Calculations with TPSS, performed in VASP, are used to determine the pressure at which the mean nearest-neighbour distance of SiO2 (P6_222) equals 1.596 Å to within 0.001 Å. Calculations are available only at the following settings: 0, 2.5, 5 and 10 GPa.

The search begins at 0 GPa, where the result is 1.620 Å. The result up to this point is too high. Given that pressure usually brings the atoms closer together, the setting 2.5 GPa is examined next. It gives 1.613 Å. According to a linear estimate based on the last two runs, the target should be met at about 8.6 GPa. At 10 GPa, the nearest setting that can be used, the result is 1.596 Å. With this result inside the tolerance, the search is complete after three runs.